**Tuning the strain normal to the plane of TaNbRu2 (P4/mmm) through the biaxial strain in the (001) plane**

At what biaxial strain in the (001) plane does the strain normal to the plane of TaNbRu2 (P4/mmm) reach -1.73 %, within 0.20 %? Calculations with optB88-vdW in VASP answer the question. The calculations could be run only at -1.6, -0.8, +0.8 and +1.6 %.

We start at +0.8 %. The result is -0.94 %. So far the value is too high. Physics tells us that a crystal that is stretched in a plane usually gets thinner across it. That points the search toward +1.6 %. The run there gives -1.82 %. That is within the tolerance, so the search ends here.